Using SevenNet 0.13.0 with SevenNet-0, we search for the strain along [110] under uniaxial stress at which FeNi3 (Cu3Au type) has a density of 8.814 g/cm³, to within 0.005 g/cm³. Runs can be done at -3, -2, -1 and 0 %, but not at any setting in between or beyond.

The first run, at -1 %, gives 8.748 g/cm³. Physics helps here: stretching a crystal usually lowers its density. As the current value is too low, we move to -3 %. The result is 8.814 g/cm³. This result is close enough, so no further runs are needed.